Aim of this experiment: find the share of Pd replaced by Au that brings the volume per atom of Pd (fcc) to 16.2 Å³ (tolerance 0.1 Å³). Method: PET-OMAD-S, as implemented in UPET. In this protocol, the allowed settings are fixed to 0, 25, 50, 75 and 100 %. Intermediate settings cannot be run.

At 0 %, the first calculation gives 14.5 Å³. We started at the edge of the range of settings, and the value obtained there falls short of the target. This leaves only one side open. The second step therefore takes 25 %, and the calculation returns 15.1 Å³.

The last two runs, joined by a straight line, point to roughly 71 %. At 75 %, the nearest setting available, the result is 16.3 Å³. This lies within the tolerance around the target of 16.2 Å³, so the search ends after three runs.

For reference, all runs are collected in the following table in the order they were carried out.

```
share replaced (%)  volume per atom (Å³)
0                                   14.5
25                                  15.1
75                                  16.3
```